# Finding the pressure that gives ScAlO3 (I4/mcm) a target lattice parameter a

The task was to determine at which pressure ScAlO3 (I4/mcm) has a lattice parameter a of 5.08 Å to within 0.01 Å. I answered it with PBEsol runs in Quantum ESPRESSO. I can only run calculations at the following settings: 0, 3, 6 and 12 GPa.

I started at 0 GPa and obtained 5.11 Å.

The value so far is too high. Since pressure usually shortens the lattice parameters, I moved to 3 GPa, which gave 5.08 Å.

The result lies within the tolerance of the target, so no further runs are needed.